Using VASP at the PBE level, we search for the biaxial strain in its plane at which the electron affinity of MoS2 (single layer) equals 4.421 eV within 0.030 eV. In the present work, only the settings -2.4, -1.2, 0, +1.2 and +2.4 % were accessible to calculation.

An initial calculation at +2.4 % yields 4.624 eV. A result that is too high at the outermost setting leaves only one direction open. The subsequent run therefore used +1.2 %, for which the value was 4.439 eV. This falls within the tolerance, and the search is accordingly concluded.